The aim is to identify, among 9 crystals of space group Pmm2, one with a mean nearest-neighbour distance of 2.160 Å (within 0.030 Å), calculating candidates one after another with PBEsol in VASP. Each candidate's mean atomic mass, known before the search, is shown below.

| candidate | mean atomic mass (u) |
|---|---|
| SrCdAsBr | 89 |
| MgZnCd2Te4 | 103 |
| AlBPN | 21 |
| Zn3Ga2Pt3 | 115 |
| Cu3Ag3SnBi | 105 |
| Zn2Cd3Pt3 | 132 |
| Fe3Co4Pd4Pt | 85 |
| Ta2O5 | 63 |
| K2In2TeSO2 | 62 |

In earlier results for crystals of space group Pmm2, a higher mean atomic mass usually came with a larger mean nearest-neighbour distance. Candidates were selected with this in mind.

First in line is SrCdAsBr, yielding 2.830 Å. As the value is above the target, AlBPN is chosen next for its lower mean atomic mass of 21 u, and it gives 1.787 Å. Below target. Next is K2In2TeSO2, chosen for its higher mean atomic mass (62 u), with the result 2.368 Å. Based on the results so far and the rule guiding the search, the sought crystal should have a mean atomic mass between 21 u and 62 u. None of the untried candidates falls in this interval, so the search ended without a match after three runs. The closest result was that of K2In2TeSO2, at 2.368 Å.